Which crystal has a lattice parameter b of 3.231 Å, within 0.060 Å? There are 10 crystals of space group Cm that contain nitrogen to choose from. We calculate the lattice parameter b for one at a time, with PBE+D3(BJ) in CP2K. The mean atomic mass is known in advance for each crystal. Here are the values.

```
candidate    mean atomic mass (u)
Al5InN6                        28
InB5PN5                        22
Al3In2As4N                     62
Ga2In4As3N3                    72
Al3Ga2InN6                     35
Al4In4P7N                      50
GaB3P2N2                       24
Al4GaInN6                      31
Al4Ga4P7N                      39
Ga2PN                          46
```

What do earlier results tell us? For crystals of space group Cm that contain nitrogen, the lattice parameter b is mostly larger when the mean atomic mass is higher. We pick candidates with this in mind.

Start with Al5InN6. Its lattice parameter b is 3.169 Å.

The value falls short of the target. Next is Al4GaInN6, with a higher mean atomic mass, namely 31 u. The calculation gives 3.187 Å.

For Al4GaInN6 we get 3.187 Å. This is close enough to 3.231 Å. In total we made two runs.